I looked for a crystal among 11 crystals of space group C2/m with a volume per atom of 11.0 Å³, within 0.3 Å³, calculating the volume per atom for one candidate at a time with SevenNet-0 in SevenNet.

I used the already known mean atomic masses of the candidates, collected in the following table.

| candidate | mean atomic mass (u) |
|---|---|
| Zr3Hf2O10 | 52.7 |
| Mg2Sb2O7 | 36.7 |
| Ti5SnAs6 | 67.3 |
| Al5Cu3Au2 | 71.9 |
| SiGeC | 37.6 |
| Sc6GaN7 | 31.3 |
| Ti5SnN6 | 36.8 |
| Ti5SnP6 | 45.3 |
| CrMo5N6 | 51.3 |
| LaLuCu2O4 | 63.1 |
| Na6I5Cl | 67.3 |

Earlier results for crystals of space group C2/m show that those with a higher mean atomic mass mostly have a larger volume per atom. I used this to guide the choice of the next candidate.

For the first candidate, Ti5SnAs6, the calculation gives 18.3 Å³. Since the result exceeds the target, the next candidate has a lower mean atomic mass. I took CrMo5N6 (51.3 u) and obtained 10.0 Å³. The last two results, joined by a straight line, point to a mean atomic mass of about 53.2 u. Among those left, Zr3Hf2O10 is closest, at 52.7 u. It yields 11.2 Å³. That is within the tolerance of the target, and I stopped the search at this crystal.